The aim of this search is to find which of 12 crystals of space group P3m1 has a Young's modulus of 160.7 GPa, within 6.0 GPa. The Young's modulus is calculated for one candidate at a time with PET-OMat-S in UPET 0.3.1.

For each candidate, the volume per atom has been determined in earlier calculations. These values are as follows.

| candidate | volume per atom (Å³) |
|---|---|
| GaIn2As3 | 27.75 |
| AlIn2Sb2P | 30.88 |
| Ti2Fe8WMo | 12.30 |
| NbMoN | 13.26 |
| Zn2Be2SeS3 | 18.12 |
| Al2Ga6AsP7 | 21.22 |
| MgCd2Te3 | 35.73 |
| Ga8P3N5 | 14.83 |
| AlGaIn2Sb4 | 33.31 |
| AlRh | 14.45 |
| CoNi2Cu2Pt | 12.19 |
| Zn3Hg3SeS5 | 24.02 |

Within crystals of space group P3m1, earlier results suggest that the Young's modulus is mostly lower where the volume per atom is larger. The candidates are chosen with this in mind.

The first candidate is NbMoN, whose Young's modulus comes out as 213.2 GPa.

The last result is too high, so a crystal with a larger volume per atom was taken next: Zn2Be2SeS3, with a volume per atom of 18.12 Å³. It gave 98.3 GPa.

From a linear estimate through the last two points, a volume per atom of about 15.48 Å³ is expected to meet the target. Ga8P3N5, with 14.83 Å³, lies closest, and it gave 159.8 GPa.

As this agrees with the target of 160.7 GPa, the crystal in question is the one sought, found after three runs.